The mean nearest-neighbour distance should be 2.060 Å, within 0.010 Å. Candidates: 9 crystals of space group Cmmm, calculated in turn with MACE-MPA-0+D3(BJ) in MACE.

The table lists the mean atomic mass, known beforehand, for each candidate.

<table>
<tr><th>candidate</th><th>mean atomic mass (u)</th></tr>
<tr><td>Zr3GeO8</td><td>39.52</td></tr>
<tr><td>HfTi2Pb3O9</td><td>69.32</td></tr>
<tr><td>Ti3GeO8</td><td>28.69</td></tr>
<tr><td>NbBiO4</td><td>60.98</td></tr>
<tr><td>Y3NbO7</td><td>42.87</td></tr>
<tr><td>LiTa2AgO6</td><td>57.27</td></tr>
<tr><td>Ba2Cl2O</td><td>72.31</td></tr>
<tr><td>Si3GeO8</td><td>23.74</td></tr>
<tr><td>Ba3ZrHf2O9</td><td>66.95</td></tr>
</table>

For crystals of space group Cmmm, earlier results link mean atomic mass and mean nearest-neighbour distance: where the mean atomic mass is higher, the mean nearest-neighbour distance is mostly larger as well. This sets the order of the search.

Run 1, HfTi2Pb3O9: 2.107 Å.

The result is too high. Moving to a lower mean atomic mass, NbBiO4 at 60.98 u gives 2.062 Å.

This crystal matches the target within the tolerance, which ends the search after two runs.